This section determines which biaxial strain in the (001) plane brings the strain normal to the plane of Na2MgGeO4 (C2/m) to 1.28 % within 0.10 %, using PET-OMAD-S in UPET. Calculations are available only at -3, -1.5, +1.5 and +3 %.

The initial run is made at +3 % and gives -1.19 %. So far the value is too low. It is known that a crystal that is stretched in a plane usually gets thinner across it. The next run accordingly used +1.5 % and obtained -0.61 %. A straight line through the last two runs reaches the target at about -3.4 %. The nearest available setting is -3 %, which gives 1.29 %. This meets the target 1.28 % within the tolerance, and no further run is needed.

The table that follows gives each run from the preceding description in chronological order.

```
strain (%)  normal strain (%)
3                       -1.19
1.5                     -0.61
-3                       1.29
```